Which of 12 crystals that contain aluminium has a formation energy of -0.3005 eV/atom, within 0.0200 eV/atom? We calculate the formation energy with PBE+D3(BJ) in CP2K 2026.2, one candidate at a time.

The following table collects the mean nearest-neighbour distance of the candidates, as earlier calculations give it.

| candidate | structure | mean nearest-neighbour distance (Å) |
|---|---|---|
| LiAlTe2 | R3m | 2.5720 |
| AlGaIn2N4 | R3m | 1.9997 |
| AlN | zinc blende | 1.8899 |
| Sr2Al5Ga3 | P2 | 2.7393 |
| AlGa2As3 | P3m1 | 2.4616 |
| Al2AsP | R3m | 2.3869 |
| Al3Ga3SbAs5 | Cm | 2.4758 |
| AlGa3C2O2 | Pm | 1.9305 |
| Al2GaAsP2 | I-4m2 | 2.3822 |
| AlGa3P2N2 | P3m1 | 2.0744 |
| Al4Sb3As | Amm2 | 2.5721 |
| AlGa2Bi3 | P6_3mc | 2.7613 |

To choose among the candidates, the search uses what earlier results show for crystals that contain aluminium, namely that a larger mean nearest-neighbour distance mostly comes with a higher formation energy.

Starting with AlN, we find a formation energy of -1.5292 eV/atom. Since the value is too low, we choose AlGa2Bi3, with a larger mean nearest-neighbour distance of 2.7613 Å. The calculation gives 0.1085 eV/atom. A linear estimate from the last two results points to a mean nearest-neighbour distance near 2.5437 Å. The closest remaining candidate is LiAlTe2 (2.5720 Å), which yields -0.6433 eV/atom. The last two points, on a straight line, place the target near a mean nearest-neighbour distance of 2.6583 Å. We choose Sr2Al5Ga3, whose mean nearest-neighbour distance of 2.7393 Å comes closest, and obtain -0.3132 eV/atom. With this result, the search has found the crystal it needs.